The aim was to identify, among 9 crystals that contain hafnium, a crystal whose longitudinal speed of sound equals 4.61 km/s to within 0.08 km/s. Calculations at the HSE06 level were run with the unnamed code for one candidate at a time.

For each candidate, the mean nearest-neighbour distance was determined in earlier calculations. These values are listed in the following table.

```
candidate          mean nearest-neighbour distance (Å)
MgHfN2 (P3m1)                                     2.07
HfTa2SiC4 (P3m1)                                  2.01
ScHfSn (P4/nmm)                                   3.01
HfTi3CN3 (Pm-3m)                                  2.16
HfMoSi (P-62m)                                    2.62
Hf3TiO8 (Immm)                                    2.01
HfZn3AlGa2 (C2/m)                                 2.77
Hf3VCo4 (Im-3m)                                   2.72
HfTaAl4 (F-43m)                                   2.73
```

The selection is guided by earlier results for crystals that contain hafnium, in which a larger mean nearest-neighbour distance mostly went with a lower longitudinal speed of sound. The search was started with HfTi3CN3. Its longitudinal speed of sound was found to be 8.50 km/s. Since the last result was too high, a candidate with a larger mean nearest-neighbour distance was taken. For ScHfSn (3.01 Å), 4.20 km/s was obtained. The value falls short of the target. Accordingly, HfTaAl4, whose mean nearest-neighbour distance is smaller at 2.73 Å, was calculated next and yielded 5.84 km/s. A result above the target was obtained, so HfZn3AlGa2 was selected, having a larger mean nearest-neighbour distance of 2.77 Å. The calculation gave 4.66 km/s. The target of 4.61 km/s is thus met within the tolerance, and the search is concluded after four runs.